Which of 11 films that contain titanium has an ionisation energy of 4.09 eV, within 0.10 eV? The ionisation energy is calculated for one candidate at a time with LDA in VASP. Before these calculations, all structures were relaxed with PBEsol. The table lists the band gap of every candidate, taken from earlier calculations.

```json
[
  {"candidate": "Ti3SeO5(001)", "crystal structure": "–", "film": "14 Å, Se at the surface", "band gap (eV)": 1.486},
  {"candidate": "Ti3Zn2O8(0001)", "crystal structure": "R-3m", "film": "9.4 Å", "band gap (eV)": 2.401},
  {"candidate": "TiSiC2(11-20)", "crystal structure": "P3m1", "film": "9.7 Å", "band gap (eV)": 0.898},
  {"candidate": "HfTiO4(110)", "crystal structure": "Pmc2_1", "film": "7.1 Å", "band gap (eV)": 3.451},
  {"candidate": "Ti2GeSnO8(010)", "crystal structure": "Immm", "film": "9.8 Å", "band gap (eV)": 0.950},
  {"candidate": "TiO2(101)", "crystal structure": "P4_2/mnm", "film": "9.9 Å", "band gap (eV)": 2.051},
  {"candidate": "TiC(110)", "crystal structure": "zinc blende", "film": "6.7 Å", "band gap (eV)": 0.300},
  {"candidate": "Ti3SO5(001)", "crystal structure": "–", "film": "14 Å, S at the surface", "band gap (eV)": 1.851},
  {"candidate": "TiSiO4(100)", "crystal structure": "Pmn2_1", "film": "8.4 Å", "band gap (eV)": 2.167},
  {"candidate": "ZrTiO4(100)", "crystal structure": "C2/m", "film": "12.1 Å", "band gap (eV)": 2.992},
  {"candidate": "Ti2N2O(010)", "crystal structure": "Cmc2_1", "film": "12.0 Å", "band gap (eV)": 1.933}
]
```

Earlier results for films that contain titanium show that those with a larger band gap mostly have a higher ionisation energy. This guides the choice.

For TiSiC2(11-20), the first candidate, the ionisation energy comes out as 4.55 eV. Since the value is above the target, a candidate with a smaller band gap follows: TiC(110), at 0.300 eV. Result: 4.04 eV. It matches the target of 4.09 eV. Search complete after two runs.